Setting the maximum zone-centre phonon frequency without LO shift of TiSi (Cmmm) by biaxial strain in the (001) plane

For TiSi (Cmmm), I searched for the biaxial strain in the (001) plane that gives a maximum zone-centre phonon frequency without LO shift of 345.15 cm⁻¹, within 0.60 cm⁻¹. The runs used PBE in VASP. Any run would have to use one of 0, +1.5, +3 and +4.5 %.

I started at 0 %. That gives 352.82 cm⁻¹.

My first run sat at the very end of the available settings. Its value came out too high. So the search can only move in one direction. I ran +1.5 % next. The result is 349.79 cm⁻¹.

The linear estimate from the last two runs is about +3.8 %. I used +4.5 %, the closest setting, and got 340.16 cm⁻¹.

From the last two runs, a linear estimate gives about +2.9 %. The closest available choice is +3 %. The result there is 345.09 cm⁻¹.

This is close enough to 345.15 cm⁻¹. The search ends after four runs.